# Finding the right biaxial strain in the (0001) plane for a chosen volume per atom in Ti2NbN3 (P-3m1)

At which biaxial strain in the (0001) plane does the volume per atom of Ti2NbN3 (P-3m1) reach 9.886 Å³, to within 0.008 Å³? Calculations with PBE in Quantum ESPRESSO can answer that. Runs are possible at -1.5, -1, -0.5 and 0 %, and at no other settings.

At 0 %, the starting point, the result is 9.990 Å³. The result so far is too high, and physics points the way: stretching a crystal usually gives it more volume. Moving accordingly to -0.5 % gives 9.934 Å³. The last two points, joined by a straight line, suggest about -0.93 %. Taking the nearest setting, -1 %, the result is 9.881 Å³. Close enough: the search is complete.

The table that follows gathers every run in this search, from first to last.

| strain (%) | volume per atom (Å³) |
|---|---|
| 0 | 9.990 |
| -0.5 | 9.934 |
| -1 | 9.881 |